Here we have 12 zirconium vacancies in crystals that contain nitrogen, and we want the one whose defect formation energy is 4.008 eV, within 0.200 eV. We'll compute defect formation energy candidate by candidate with PBEsol in Quantum ESPRESSO 7.5. Earlier calculations give us the outward shift of the neighbours for each candidate, listed here:

| candidate | crystal structure | defect | mean outward shift of neighbours (Å) |
|---|---|---|---|
| ZrHfCN | P3m1 | Zr vacancy, cell of 35 atoms | 0.11 |
| Zr3CN2 | P-3m1 | Zr vacancy (site 3 of 3), cell of 35 atoms | 0.10 |
| Sc3ZrN4 | Pm-3m | Zr vacancy, cell of 31 atoms | 0.12 |
| Zr3N2 | R-3c | Zr vacancy, cell of 29 atoms | 0.13 |
| ZrTaNb2N4 | P-6m2 | Zr vacancy, cell of 31 atoms | 0.03 |
| Zr4Al2CN | P-3m1 | Zr vacancy (next to 3 C), cell of 31 atoms | 0.12 |
| Zr2HfTiN4 | R3m | Zr vacancy (site 2 of 2), cell of 31 atoms | 0.07 |
| Zr3Hf2CN4 | R3m | Zr vacancy (site 1 of 3), cell of 29 atoms | 0.10 |
| Zr2HfN3 | I4/mmm | Zr vacancy, cell of 29 atoms | 0.08 |
| Zr3N4 | I-43d | Zr vacancy, cell of 27 atoms | 0.44 |
| Zr2Hf2CN3 | P-3m1 | Zr vacancy, cell of 31 atoms | 0.10 |
| Zr6CN5 | P2/m | Zr vacancy (site 2 of 4), cell of 23 atoms | 0.10 |

Here's a helpful pattern: among zirconium vacancies in crystals that contain nitrogen, the outward shift of the neighbours and the defect formation energy tend to rise together. A larger outward shift of the neighbours mostly means a higher defect formation energy.

We begin with the Zr vacancy in Sc3ZrN4 and get a defect formation energy of 6.361 eV. Too high. Next is the Zr vacancy in ZrTaNb2N4, whose outward shift of the neighbours is smaller at 0.03 Å, and it gives 2.380 eV. From a straight line through the last two results, the target sits at about 0.07 Å in outward shift of the neighbours. Nearest of the remaining candidates is the Zr vacancy in Zr2HfTiN4 (0.07 Å), which gives 3.116 eV. Too low. Next is the Zr vacancy in ZrHfCN, whose outward shift of the neighbours is larger at 0.11 Å, and it gives 6.554 eV. Fitting a straight line through the last two results, we'd want an outward shift of the neighbours of roughly 0.08 Å. The Zr vacancy in Zr2HfN3 comes closest among the rest at 0.08 Å. It gives 2.900 eV. This is too low. A crystal with a larger outward shift of the neighbours is next. This is the Zr vacancy in Zr3CN2, with an outward shift of the neighbours of 0.10 Å. It gives 3.967 eV. So the search stops here: this crystal is the one, found after six runs.